The task in this entry is to find the pressure at which the volume per atom of WMoO6 (Amm2) comes to 14.97 Å³, with a tolerance of 0.03 Å³. I use vdW-DF2 in SIESTA. Only the settings 0, 1.5, 3, 4.5 and 6 GPa are open to calculation.

A first calculation at 3 GPa yields 14.60 Å³.

The value so far is too low. Since pressure lowers the volume per atom, I move to 0 GPa, which gives 14.96 Å³. This result lies close enough to 14.97 Å³, and the search ends after two runs.